Finding the strain along [001] under uniaxial stress that gives TiN (rock salt) the volume per atom we want

We run VASP 6.6.1 with PBE on TiN (rock salt) and change the strain along [001] under uniaxial stress until the volume per atom lands on 9.722 Å³, within 0.010 Å³. We can only run calculations at -2, -1, 0, +1 and +2 %, so those are the settings we have to work with.

At 0 %, our first calculation gives 9.591 Å³.

Right now we are too low. Here the physics helps: stretching a crystal usually gives it more volume. That points us to +1 %, which gives 9.653 Å³.

A straight line through the last two runs hits the target at about +2.1 %. The nearest setting we can use is +2 %, and it gives 9.716 Å³.

So +2 % is our answer, with 9.716 Å³. It takes three runs to get there.